## Density of MoTeO6 (P4/mmm) as a function of pressure

Calculations with PBE in GPAW were used to find the pressure that brings the density of MoTeO6 (P4/mmm) to 5.3 g/cm³ within 0.1 g/cm³. Calculations are available only at 0, 5, 10 and 20 GPa.

The first run, at 0 GPa, gives 4.8 g/cm³. The result is too low. The side of the next step is fixed by the fact that pressure raises the density, and the run at 5 GPa gave 5.0 g/cm³. Drawing a straight line through the last two points places the target at about 12.5 GPa. The run at 10 GPa, the nearest available setting, gives 5.1 g/cm³. A straight line through the last two runs reaches the target at about 20.0 GPa. The nearest available setting is 20 GPa, which gives 5.3 g/cm³. This is within the tolerance, and the search ends after four runs.